For ScInN2 (P4/mmm), the pressure is varied until the maximum zone-centre phonon frequency without LO shift comes to 516.2 cm⁻¹ within 1.0 cm⁻¹. Runs use SIESTA with PBE. The available settings are 0, 1.5, 3 and 4.5 GPa. Runs at other settings are not possible.

At 0 GPa, the first calculation gives 490.1 cm⁻¹.

The value from the first run, made at an end of the range, is too low. The settings left all lie on one side. The next run uses 1.5 GPa and yields 495.9 cm⁻¹.

The last step went the right way but not far enough, so the next run is at 3 GPa, further on. It gives 505.7 cm⁻¹.

A straight line through the last two runs reaches the target at about 4.6 GPa. The nearest available setting, 4.5 GPa, gives 515.6 cm⁻¹.

This meets the target 516.2 cm⁻¹ within the tolerance. The search ends here, after four runs.